### Screen of crystals of space group R3m by volume per atom

Using LDA in SIESTA, the volume per atom is calculated candidate by candidate until one of the 12 crystals of space group R3m comes within 0.900 Å³ of 17.831 Å³. Already available for all candidates is the mean atomic mass, given in this table.

\begin{tabular}{lr}
\hline
candidate & mean atomic mass (u) \\
\hline
Ga7As5P2 & 66.04 \\
AlGaIn2Sb4 & 101.67 \\
In5Sb4As & 113.61 \\
Nb3ReS8 & 60.12 \\
In5Sb4P & 109.21 \\
In5Sb4N & 107.51 \\
Y3Sc3GaN7 & 40.67 \\
TiMoCN & 42.46 \\
InB4As5 & 53.27 \\
ZnSiN2 & 30.37 \\
CuBiNCl & 80.50 \\
MoGeSnC & 74.83 \\
\hline
\end{tabular}

The choice of candidates follows a pattern seen in earlier results for crystals of space group R3m: a higher mean atomic mass mostly comes with a larger volume per atom.

Starting with TiMoCN, the calculation gives 9.683 Å³. The result falls short of the target. Moving to a higher mean atomic mass, the next candidate is Ga7As5P2 (66.04 u), which gives 21.653 Å³. Following a straight line through the previous two results, a mean atomic mass of about 58.51 u should hit the target. The candidate nearest to that is Nb3ReS8 (60.12 u), giving 17.498 Å³. Here the search is complete. This is the crystal that matches 17.831 Å³.